Task: find the biaxial strain in the (0001) plane at which the strain normal to the plane of Sc4InN5 (R-3m) reaches 0.40 %, within 0.08 %. Calculations with PBEsol in VASP answer this. At -1.6, -0.8, +0.8 and +1.6 % a run is possible, and at no other setting.

The first run, at +1.6 %, gives -0.79 %. So far the result is too low, and a crystal that is stretched in a plane usually gets thinner across it. That points to +0.8 %, which gives -0.39 %. From the last two runs, a linear estimate gives roughly -0.78 %. -0.8 % is the nearest setting on offer, and it yields 0.40 %. With 0.40 %, the run at -0.8 % meets the target. This took three runs in all.